**Crystals of space group I4mm that contain oxygen: screening by lattice parameter a**

The aim is to find which of 10 crystals of space group I4mm that contain oxygen has a lattice parameter a of 5.2593 Å, within 0.0600 Å. The lattice parameter a is calculated for one candidate at a time with PBE in the unnamed code.

The candidates and their known mean atomic mass are listed below.

```
candidate      mean atomic mass (u)
SrCaRuO4                       41.8
NbWO5                          51.0
VWO5                           45.0
ZrWO5                          50.7
SrMgVO4                        32.4
HfMoO5                         50.6
SrVZnO4                        38.3
Ca4BiAsO                       65.7
K2La2Zr3SnO12                  47.0
BaCaRuO4                       48.9
```

For crystals of space group I4mm that contain oxygen, a higher mean atomic mass has in earlier results usually been accompanied by a larger lattice parameter a. The next candidate was selected accordingly. Starting with SrVZnO4, the calculated value is 3.7421 Å. This result is too low, so a crystal with a higher mean atomic mass is taken next: NbWO5, with 51.0 u. It gives 5.2720 Å. Its value lies within the tolerance, and it is thus the crystal sought.